Calculations with PBEsol, run in Quantum ESPRESSO 7.5, are used to locate the pressure at which the mean nearest-neighbour distance of BP (zinc blende) comes to 1.945 Å, with a tolerance of 0.002 Å. Calculations are available at 0, 3, 6 and 12 GPa and at no other settings.

We begin at 0 GPa, where the calculation yields 1.957 Å. So far the result is too high. It is known that pressure usually brings the atoms closer together, and this points the search toward 6 GPa. The value there is 1.936 Å. Fitting a straight line to the last two runs gives an estimate of about 3.4 GPa for the target. With 3 GPa as the nearest available setting, the result is 1.946 Å. Here the result agrees with the target of 1.945 Å to within the tolerance, and the search closes after three runs.